### Adjusting the mean nearest-neighbour distance of Al2Cu (I4/mcm) by thickness of a film with (101) faces

This section follows a search for the thickness of a film with (101) faces at which the mean nearest-neighbour distance of Al2Cu (I4/mcm) equals 2.4783 Å within 0.0004 Å, using r2SCAN in VASP 6.6.1. It is worth keeping in mind that the runs are limited to a fixed set of settings, namely 3.8, 5.6, 7.5 and 9.4 Å.

At 3.8 Å, the starting point, the result is 2.4556 Å.

Since the first run, made at the end of the range, gave a value that was too low, every setting that could raise it lies on the same side. We take 5.6 Å next and find 2.4621 Å.

The change was in the right direction, yet too small. Going further, to 7.5 Å, gives 2.4780 Å.

This result is close enough to the target of 2.4783 Å, and the search stops after three runs.